Which of the crystals that contain gallium has the wanted effective electron mass

Among 13 crystals that contain gallium, one is wanted with an effective electron mass of 0.062 mₑ, give or take 0.010 mₑ. The effective electron mass comes from LDA calculations in SIESTA 5.4.2, run for one candidate at a time. The structures used here come from an earlier relaxation with PBE. For each candidate, the band gap is known from earlier calculations:

| candidate | structure | band gap (eV) |
|---|---|---|
| AlGa2In3AsP5 | P1 | 0.6 |
| Sc4GaInN6 | C2/m | 0.9 |
| Ga3InO6 | Cm | 1.5 |
| ScGaIn2O6 | R3 | 2.1 |
| GaInO3 | C2/m | 1.2 |
| Al2GaInO6 | Cm | 1.8 |
| Al2GaAsP2 | P3m1 | 1.2 |
| AlGa3InP5 | R3m | 1.0 |
| ScGa2InO6 | Cm | 1.8 |
| Al5GaIn6As2P10 | P1 | 1.0 |
| Al3Ga2As5 | R3m | 0.8 |
| AlGa7As5P3 | Cm | 0.7 |
| GaInB2N4 | Pm | 1.9 |

The choice here is guided by earlier results for crystals that contain gallium, where a larger band gap has mostly come with a larger effective electron mass. The search starts with GaInB2N4, which gives 0.401 mₑ. That is above the target. Next comes AlGa7As5P3, with a smaller band gap of 0.7 eV, and it gives 0.046 mₑ. A linear estimate from the last two results points to a band gap of about 0.8 eV. Al3Ga2As5, at 0.8 eV, is the nearest of those left, and its result is 0.055 mₑ. That is close enough to 0.062 mₑ, which makes this the crystal the search was after.